At which strain along [1-100] under uniaxial stress does the mean nearest-neighbour distance of LiBr (wurtzite) reach 2.5083 Å, within 0.0008 Å? Calculations with PBEsol in VASP answer this. We can compute results at -4.5, -3, -1.5 and 0 %, and at no other setting.

The first run, at 0 %, gives 2.5143 Å. The value so far is too high. It is known that stretching a crystal usually moves its atoms apart. The next run therefore used -1.5 % and gave 2.5078 Å.

The result lies within the tolerance. No further runs are needed. An interpolation between the runs gives about -1.38 % for exactly 2.5083 Å.